Here the aim is to find, among 12 crystals that contain sodium, one with a maximum zone-centre phonon frequency without LO shift of 249.15 cm⁻¹, within 30.00 cm⁻¹. The calculations use PET-MAD-S 1.6 in UPET 0.3.1 and cover one candidate at a time. Earlier calculations give the volume per atom for every candidate. They are listed below.

<table>
<tr><th>candidate</th><th>structure</th><th>volume per atom (Å³)</th></tr>
<tr><td>Na2AlBC2</td><td>P-6m2</td><td>12.4</td></tr>
<tr><td>Cs2NaCl3</td><td>P-3m1</td><td>34.4</td></tr>
<tr><td>Na2NCl</td><td>P-6m2</td><td>19.0</td></tr>
<tr><td>NaAlGa3</td><td>P6/mmm</td><td>19.4</td></tr>
<tr><td>Na2AlInCl6</td><td>P4/mmm</td><td>27.4</td></tr>
<tr><td>NaAgIBr</td><td>R3m</td><td>28.1</td></tr>
<tr><td>Ba6NaSc</td><td>P-6m2</td><td>52.0</td></tr>
<tr><td>NaInBr4</td><td>R-3m</td><td>28.9</td></tr>
<tr><td>NaInTe2</td><td>I4/mcm</td><td>31.4</td></tr>
<tr><td>Na2CuBiF6</td><td>P4/mmm</td><td>17.1</td></tr>
<tr><td>NaAlAg3</td><td>P6/mmm</td><td>19.3</td></tr>
<tr><td>NaAlSeS</td><td>R3m</td><td>25.6</td></tr>
</table>

Among crystals that contain sodium, the volume per atom and the maximum zone-centre phonon frequency without LO shift mostly move in opposite directions. So a larger volume per atom points to a lower maximum zone-centre phonon frequency without LO shift. This guides the next choice.

NaAlSeS is the first candidate. Its maximum zone-centre phonon frequency without LO shift is 606.98 cm⁻¹. Since this is too high, Cs2NaCl3 is chosen next. Its volume per atom, 34.4 Å³, is larger. It gives 182.71 cm⁻¹. A straight line through the last two results puts the target at a volume per atom of about 33.0 Å³. Of the candidates left, NaInTe2 comes nearest, at 31.4 Å³. It gives 188.58 cm⁻¹. This is too low. So the next candidate should have a smaller volume per atom. It is NaInBr4, with a volume per atom of 28.9 Å³. It gives 246.82 cm⁻¹. This is the crystal that was looked for. The search ends here.